### Finding a given elastic constant C33 among crystals that contain titanium

This entry searches 16 crystals that contain titanium for one whose elastic constant C33 is 474.66 GPa to within 10.00 GPa. Candidates are calculated one after another with PET-OMat-S, using UPET 0.3.1.

Earlier calculations give the formation energy of each candidate, as listed in the table below.

<table>
<tr><th>candidate</th><th>structure</th><th>formation energy (eV/atom)</th></tr>
<tr><td>SrTiNi2As2</td><td>R3m</td><td>-0.669</td></tr>
<tr><td>TiRe2</td><td>P6_3/mmc</td><td>-0.224</td></tr>
<tr><td>TiNb2N3</td><td>I4/mmm</td><td>-1.209</td></tr>
<tr><td>Ti3V2C2N3</td><td>R3m</td><td>-1.202</td></tr>
<tr><td>TiTa3N2</td><td>P3m1</td><td>-1.001</td></tr>
<tr><td>Ti2CoPt</td><td>P4/mmm</td><td>-0.589</td></tr>
<tr><td>TiCo6W</td><td>P-6m2</td><td>-0.195</td></tr>
<tr><td>TiGeC2</td><td>P6_3mc</td><td>0.199</td></tr>
<tr><td>Ti2VN3</td><td>I4/mmm</td><td>-1.531</td></tr>
<tr><td>SrTiNi2Sb2</td><td>R3m</td><td>-0.584</td></tr>
<tr><td>TiCrSb2</td><td>P-3m1</td><td>-0.162</td></tr>
<tr><td>TiCu</td><td>WC type</td><td>0.093</td></tr>
<tr><td>TiMoC</td><td>P3m1</td><td>-0.513</td></tr>
<tr><td>Ti2SnB</td><td>P6_3/mmc</td><td>-0.515</td></tr>
<tr><td>Zr3Ti2Ge3</td><td>P6_3/mcm</td><td>-0.807</td></tr>
<tr><td>MgTiN2</td><td>P3m1</td><td>-1.229</td></tr>
</table>

Among crystals that contain titanium, a higher formation energy has generally gone together with a lower elastic constant C33 in earlier results, which helps to decide which candidate to try.

The crystal TiRe2 comes first, and its elastic constant C33 turns out to be 373.96 GPa. Since the result lies below the target, the next candidate should have a lower formation energy. The crystal Ti2CoPt, with -0.589 eV/atom, gives 210.87 GPa. With Ti2CoPt the value went the wrong way, despite what the formation energy suggested, so more than the formation energy is at work here. Further candidates follow. To bring the result up, a crystal with a lower formation energy is needed, and Ti2VN3, with a formation energy of -1.531 eV/atom, gives 479.23 GPa. This result lies within the tolerance, and the crystal is the one sought.